Search over biaxial strain in the (001) plane for a chosen mean nearest-neighbour distance of ZnIn2Se4 (I-4)

Which biaxial strain in the (001) plane gives ZnIn2Se4 (I-4) a mean nearest-neighbour distance of 2.496 Å, within 0.001 Å? Each run is a PBEsol calculation in the unnamed plane-wave code. Only the settings -2, -1, 0, +1 and +2 % are open for runs.

The first run, at 0 %, gives 2.500 Å.

The value so far is too high. Since stretching a crystal usually moves its atoms apart, the next setting is -1 %, which gives 2.496 Å.

That is near enough to 2.496 Å, so the search ends after two runs.